At which biaxial strain in the (001) plane does SnSiO4 (Cmmm) attain a band gap of 2.501 eV (tolerance 0.030 eV)? This is addressed with PBE calculations performed in FLEUR. Geometries were taken from a preceding PBEsol relaxation. Calculations are available only at the following settings: -3, -2, -1 and 0 %.

Starting at 0 %, the calculation returns 2.147 eV. With the first result, obtained at the end of the range, lying below the target, the remaining candidates all lie on one side. -2 % follows and yields 2.484 eV. This lies within the tolerance, and the search ends.